Using SevenNet-l3i5 in SevenNet 0.13.0, we will search for the strain along [001] under uniaxial stress at which the volume per atom of W (bcc) comes to 16.126 Å³, allowing a deviation of 0.007 Å³. In this tutorial, the only settings we can run are -3, -2, -1 and 0 %.

At 0 %, the first run comes out at 16.216 Å³.

So far the value is too high. Since stretching a crystal usually gives it more volume, the next setting should lie on the side this points to, so we try −1 %. It gives 16.169 Å³.

A straight line through the last two runs reaches the target at about −1.9 %. The nearest available setting is −2 %, which gives 16.122 Å³.

Here the result matches the target of 16.126 Å³ within the tolerance, and the search ends.

Below, each run from the steps above appears once, in the same order as in the text.

```
strain (%)	volume per atom (Å³)
0	16.216
-1	16.169
-2	16.122
```